For TaNbN2 (Imm2), the thickness of a film with (100) faces is sought at which the work function comes to 4.470 eV, with a tolerance of 0.010 eV. Each run is an LDA calculation in VASP. Calculations are available only at 4.4, 5.8, 7.3 and 8.7 Å.

At 5.8 Å, the starting point, the value is 4.441 eV.
Since the result is too low and its dependence on the setting is not yet known, a second run follows at 4.4 Å. It yields 4.233 eV.
Reversing the direction of the last step, the next run at 7.3 Å gives 4.472 eV.
This meets the target 4.470 eV within the tolerance, and no further run is needed.

The table below lists all runs described above in the order in which they were carried out.

```
thickness (Å)  work function (eV)
5.8                         4.441
4.4                         4.233
7.3                         4.472
```